Search for the strain along [0001] under uniaxial stress that brings the mean nearest-neighbour distance of Sc3InN4 (R-3m) to 2.2499 Å, within 0.0006 Å, using PBEsol calculations in VASP 6.6.1. The available settings are 0, +0.8, +1.6 and +2.4 %. No runs are possible between or beyond them.

At 0 % the result is 2.2462 Å.
As the value is too low and stretching a crystal usually moves its atoms apart, the search moves to +1.6 %. This gives 2.2536 Å.
A straight line through the last two runs reaches the target at about +0.80 %. Nearest available setting is +0.8 %, which gives 2.2498 Å.
This is close enough to 2.2499 Å, so the search ends here, after three runs.

All runs described above are listed below in the order in which they were made.

```
strain (%)  mean nearest-neighbour distance (Å)
0                                        2.2462
1.6                                      2.2536
0.8                                      2.2498
```